The task: find one of 15 crystals of four elements whose mean nearest-neighbour distance is 2.48 Å, within 0.04 Å. We calculate candidates one by one with PBE in CP2K.

For all candidates the mean atomic mass is known in advance. Here it is:

```
candidate,structure,mean atomic mass (u)
Sr3Ta2SnO9,P4/mmm,59.16
ScIr6AsP3,P-6,124.19
SiGe2SnO8,P1,35.00
LuScB2O6,R-3,33.75
Sr2CuTeO2,P4/mmm,66.40
ZrHfRe2Si2,P-62m,116.38
TaAgIrMo,Pmm2,144.25
LiZr2InNi,Cmmm,72.58
Ta2NbWO8,P-1,63.89
Sr2ZrAs4C,C2/m,72.27
ZnAl4CdO8,F-43m,29.55
Cd2Hg2Se3S,Pm,111.87
SrPd2AsP,P4mm,81.27
Ca2SnPbO6,I4/m,50.21
GaInAsP,R3m,72.61
```

Among crystals of four elements, a higher mean atomic mass mostly goes with a larger mean nearest-neighbour distance, as earlier results show. This guides our next pick.

1. First we calculate SiGe2SnO8. We get 1.73 Å.
2. The result lies below the target. The next candidate needs a higher mean atomic mass. We take Cd2Hg2Se3S (111.87 u) and get 2.65 Å.
3. Above the target. Next comes SrPd2AsP, with a lower mean atomic mass of 81.27 u. It gives 2.65 Å.
4. We need a lower value, so we move to a lower mean atomic mass. Sr2CuTeO2 has 66.40 u and gives 2.47 Å.

This is within the tolerance of the target, and the search stops after four runs.